# Finding the pressure that gives KLiI2O8 (R-3m) the right minimum direct gap

Calculations with PBEsol in Quantum ESPRESSO are used to track down the pressure at which the minimum direct gap of KLiI2O8 (R-3m) comes to 2.10 eV, allowing a margin of 0.02 eV. Because runs can only be performed at 0, 2.5, 5 and 7.5 GPa, the question comes down to choosing among these settings.

At 2.5 GPa, the opening run comes out at 1.92 eV. Since the value is too low and the direction is not yet known, a second run is made at 7.5 GPa. It yields 1.73 eV. On a linear estimate, the target lies at about -2.2 GPa. The nearest setting that can be used is 0 GPa, and it gives 2.10 eV. That falls inside the tolerance, which brings the search to a close.

For reference, all of these runs are collected here in the sequence in which they were made.

| pressure (GPa) | minimum direct gap (eV) |
|---|---|
| 2.5 | 1.92 |
| 7.5 | 1.73 |
| 0 | 2.10 |